Finding the share of Si replaced by Al that gives SiO2 (P3_121) the wanted lattice parameter a

I want to find the share of Si replaced by Al at which SiO2 (P3_121) has a lattice parameter a of 5.0727 Å, to within 0.0090 Å. The runs use MACE-MPA-0 in MACE. Runs are possible only at the following settings: 0, 4.17, 8.33 and 16.67 %.

The run at 0 % comes out at 5.0182 Å.

The starting point was the extreme setting, and the value it produced was too low. Because no setting lies further out, the remaining candidates are all on one side. Running 8.33 % gives 5.1396 Å.

From the last two runs, a linear estimate gives 3.7 %. The closest setting available is 4.17 %, and it gives 5.0750 Å.

The target is reached at 4.17 %, where the value is 5.0750 Å. In total, three runs were made.

The runs described so far are listed below in the order in which they were done.

| share replaced (%) | a (Å) |
|---|---|
| 0 | 5.0182 |
| 8.33 | 5.1396 |
| 4.17 | 5.0750 |